Among 9 sheets that contain antimony, the workflow searches for one with an interlayer binding energy of 0.905 J/m² within 0.009 J/m². The interlayer binding energy is obtained from PBE+D3(BJ) calculations in VASP 6.6.1, one candidate at a time.

Before the search begins, the layer spacing of each candidate is taken from earlier calculations and listed in the table that follows.

| candidate | form | layer spacing (Å) |
|---|---|---|
| BiSbTe2Se | parallel, Te over Te | 10.9310 |
| Sb2TeSe2 | turned 180°, Se over Se | 9.7918 |
| ScSbTeSe2 | parallel, Te over Sb | 9.8210 |
| BiSbTeSe2 | parallel, Se over Se | 10.7287 |
| NbSbC2 | parallel, Sb over Nb | 6.2002 |
| BiSbSe3 | turned 180°, Se over Se | 10.5038 |
| InSbTe2Se | turned 180°, Te over In | 9.6843 |
| SbAsTeSe2 | turned 180°, Se over Te | 9.5772 |
| GaSbTeSe2 | turned 180°, Se over Se | 9.5312 |

For sheets that contain antimony, earlier results indicate that the interlayer binding energy is mostly lower where the layer spacing is larger. The search uses this to decide which candidate to try.

The first crystal to be calculated is ScSbTeSe2, and the result is 0.382 J/m². To bring the value up, the next candidate should have a smaller layer spacing. The choice is NbSbC2, at 6.2002 Å, which gives 0.900 J/m². This value matches 0.905 J/m² within the tolerance, so this crystal is the one that was looked for.